We want to find the biaxial strain in the (0001) plane at which IrSn (NiAs type) has a c-axis product of resistivity and mean free path of 14.0 ×10⁻¹⁶ Ω m², give or take 0.1 ×10⁻¹⁶ Ω m². To do so, we run calculations with PBEsol in the unnamed code. The calculations can only be carried out at a fixed set of settings, namely -1.6, -0.8, 0, +0.8 and +1.6 %.

Starting at −1.6 %, the calculation returns 14.6 ×10⁻¹⁶ Ω m².

The first run already used a setting at one end of the available range, and its result came out too high. That leaves only settings on one side to try, so the next run uses −0.8 %. It gives 14.4 ×10⁻¹⁶ Ω m².

If the result changed in a straight line, the target would lie at about +0.80 %. The run at +0.8 %, the nearest available setting, gives 14.0 ×10⁻¹⁶ Ω m².

The target of 14.0 ×10⁻¹⁶ Ω m² has now been reached closely enough, and the search finishes after three runs.